We looked for a crystal with a formation energy of -1.300 eV/atom, within 0.050 eV/atom, among 11 crystals of three elements. Each candidate was calculated in turn with PBEsol in VASP.

The values of the mean atomic mass, known in advance for each candidate, are collected below.

| candidate | structure | mean atomic mass (u) |
|---|---|---|
| Rb3KCl4 | Pm-3m | 54.66 |
| LuRe6Sn6 | P6/mmm | 154.19 |
| AlGa4Sb5 | R3m | 91.47 |
| CsK5S6 | Amm2 | 43.40 |
| MgNi5Te6 | P-31m | 90.28 |
| CaWSe4 | I4_1/a | 89.97 |
| ZnAgAs | half-Heusler | 82.72 |
| In3As2N | P3m1 | 84.72 |
| MgTiS3 | P1 | 33.67 |
| Ti2Al5Mo | Pmm2 | 40.82 |
| Al5Cu4Ir3 | Cmm2 | 80.48 |

Among crystals of three elements, a higher mean atomic mass had mostly gone with a higher formation energy in earlier results. The choice of candidates followed this trend. For Al5Cu4Ir3, the first candidate, the formation energy was -0.159 eV/atom. The value lay above the target. The next candidate therefore had a lower mean atomic mass: MgTiS3, with 33.67 u, which gave -1.278 eV/atom. This crystal was therefore the one sought, and the search ended after two runs.